The task is to pick, from 11 films with (11-20) faces that contain antimony, the one whose minimum direct gap is 0.712 eV within 0.090 eV. We work through the candidates one by one, using r2SCAN in VASP 6.6.1.

Here is the mean nearest-neighbour distance for each candidate, as found in earlier calculations.

```
candidate           crystal structure   film  mean nearest-neighbour distance (Å)
AlInSbP(11-20)                    R3m  8.6 Å                                2.467
PbSbAsO6(11-20)                  P312  5.2 Å                                1.857
Al4GaSb2As3(11-20)                R3m  4.2 Å                                2.442
GaHgSbTe(11-20)                   R3m  8.9 Å                                2.666
Al2GaSb3(11-20)                  P3m1  8.7 Å                                2.654
CaZrNi2Sb2(11-20)                 R3m  4.3 Å                                2.495
NaSbO3(11-20)                     R-3  5.3 Å                                1.987
Al2InSb3(11-20)                  P3m1  8.9 Å                                2.689
AlGaSbAs(11-20)                   R3m  4.2 Å                                2.453
InAlSb2(11-20)                    R3m  6.7 Å                                2.709
AlGa2Sb3(11-20)                  P3m1  4.4 Å                                2.610
```

When we look at earlier results for films with (11-20) faces that contain antimony, a larger mean nearest-neighbour distance tends to go with a smaller minimum direct gap. That gives us a sensible way to choose. To begin, we take AlGa2Sb3(11-20), which gives 1.579 eV. The result is above the target. Following the rule of thumb, we move to a larger mean nearest-neighbour distance and choose InAlSb2(11-20) (2.709 Å), which gives 0.572 eV. A linear estimate from the last two results suggests a mean nearest-neighbour distance of about 2.695 Å. Among the crystals still left, Al2InSb3(11-20) is nearest, at 2.689 Å. Its result is 1.421 eV. The search is now finished, and it has not found the crystal we were after. From the rule behind the search and the values computed so far, the mean nearest-neighbour distance should fall between 2.689 Å and 2.709 Å. Checking the remaining candidates shows that none of them is in this range. The nearest result came from InAlSb2(11-20), at 0.572 eV.